Among 9 crystals that contain potassium, we seek one with an elastic constant C13 of 30.85 GPa within 0.70 GPa. The calculations use PBE as implemented in VASP, one candidate at a time.

Earlier calculations give the mean nearest-neighbour distance of each candidate, as listed below.

| candidate | mean nearest-neighbour distance (Å) |
|---|---|
| KNbAg2S4 (I-42m) | 2.4785 |
| K3Bi (P6_3/mmc) | 3.6327 |
| KAg2PS4 (I-42m) | 2.3450 |
| K2Mg2BiSb (P4mm) | 3.2037 |
| KBiS2 (R-3m) | 2.9587 |
| KTlCl2 (P-3m1) | 3.2149 |
| KSbS2 (R-3m) | 2.9042 |
| KAgBr2 (P-3m1) | 3.0486 |
| KNbS3 (R3m) | 2.5118 |

Earlier results for crystals that contain potassium show that a larger mean nearest-neighbour distance mostly goes with a lower elastic constant C13. This trend guides the choice of candidates. We start with KBiS2, which gives 23.19 GPa. The value lies below the target, so we move to a smaller mean nearest-neighbour distance. KNbS3 has 2.5118 Å and gives 24.09 GPa. The result undershoots. A smaller mean nearest-neighbour distance should help, so we take KAg2PS4 (2.3450 Å). It returns 30.94 GPa. The target, 30.85 GPa, is thus met by this crystal. In total the search took three runs.